# Finding a crystal with the right effective hole mass among crystals that contain magnesium

We have 8 crystals that contain magnesium, and we want the one whose effective hole mass comes to 0.526 mₑ, give or take 0.040 mₑ. Each candidate gets its own r2SCAN+rVV10 calculation in VASP 6.6.1. The geometry of each crystal comes from an earlier relaxation with r2SCAN.

The table below lists the minimum direct gap for each candidate, taken from earlier calculations.

| candidate | structure | minimum direct gap (eV) |
|---|---|---|
| Mg2TaN3 | C2/m | 1.895 |
| MgSiAsP | I2_12_12_1 | 1.513 |
| MgTiO3 | Cm | 3.003 |
| MgZnSi2As4 | I-4 | 1.441 |
| MgZnSe2 | R3m | 2.192 |
| MgInBr3 | Pnma | 2.598 |
| Ba3MgNb2O9 | P-3m1 | 3.444 |
| MgPb2SeS2 | I4/mmm | 1.543 |

To choose the next candidate, we lean on earlier results for crystals that contain magnesium, which show that those with a larger minimum direct gap mostly have a larger effective hole mass.

1. The first candidate is Ba3MgNb2O9, which gives 1.299 mₑ.
2. Too high. MgInBr3, whose minimum direct gap is 2.598 eV, is smaller in minimum direct gap and gives 0.953 mₑ.
3. From the last two results, a straight line says we need a minimum direct gap of roughly 1.554 eV. Among the remaining crystals, MgPb2SeS2 is nearest with 1.543 eV. Its result is 0.419 mₑ.
4. The linear estimate from the last two results is a minimum direct gap of about 1.754 eV. We take Mg2TaN3 (1.895 eV), the closest one left, and get 0.512 mₑ.

So this crystal is the one we wanted, and we are done.